**Which of the crystals of four elements has the wanted Fermi velocity**

We look for a crystal with a Fermi velocity of 5.17 ×10⁵ m/s, allowing 0.20 ×10⁵ m/s, among 9 crystals of four elements. One candidate at a time is calculated with PBEsol+SOC in FLEUR. Before these calculations, the structures had been relaxed with another method, PBEsol.

The mean atomic mass of each candidate is already known and is listed in the table below.

```
candidate  mean atomic mass (u)
LiCdPtSn                 108.28
LuYCuOs                  129.41
LuYZnOs                  129.87
LiAlPtSn                  86.93
LiMgPtSn                  86.26
LiAgPtSn                 107.15
LuYAgOs                  140.49
LuYMgOs                  119.60
LuYAuOs                  162.77
```

Earlier data on crystals of four elements show a tendency that helps here. Those with a higher mean atomic mass mostly have a lower Fermi velocity, and the next candidate is chosen accordingly.

We begin with LiMgPtSn. Its Fermi velocity comes out as 9.30 ×10⁵ m/s. That is too high, so the next candidate has a higher mean atomic mass: LuYZnOs, with 129.87 u. It gives 5.03 ×10⁵ m/s. With this result the search is complete, and this is the crystal that was looked for.